Problem: at which thickness of a film with (001) faces does the surface energy of SrF2 (Pnma) reach 0.512 J/m², to within 0.007 J/m²? We answer this with PET-MAD-S 1.6 calculations in UPET. Keep in mind that calculations are available only at 3.7, 7.4, 11.1 and 14.8 Å, so the answer has to be one of these settings.

A first run at 14.8 Å gives 0.645 J/m². Result of the first run, at an extreme setting: too high. Settings on one side are therefore excluded, and 7.4 Å is run next. It gives 0.622 J/m². Continuing in the same direction to 3.7 Å, we find 0.511 J/m². That is close enough to the target of 0.512 J/m², and the search ends after three runs.